I ran MACE-MPA-0 in MACE to find the biaxial strain in the (001) plane at which Ga5SbAs2P2 (Cm) reaches a mean nearest-neighbour distance of 2.423 Å. The tolerance was 0.002 Å. The settings available to me are -4.5, -3, -1.5 and 0 %, and nothing in between.

Starting at 0 %, I got 2.428 Å. The current value is too high. The relevant fact here is that stretching a crystal usually moves its atoms apart. Following it, the next setting is -3 %. That run gives 2.404 Å.

The target is bracketed by -3 % and 0 %. A run at -1.5 %, between the two, gives 2.416 Å. The target of 2.423 Å lies between the results for -1.5 % and 0 %. These two are neighbouring settings. Neither result is within the tolerance. The closer one is 0 %, with 2.428 Å. A straight line between the two results would reach the target at about -0.6 %.

The table below lists every run in the order it was done.

| strain (%) | mean nearest-neighbour distance (Å) |
|---|---|
| 0 | 2.428 |
| -3 | 2.404 |
| -1.5 | 2.416 |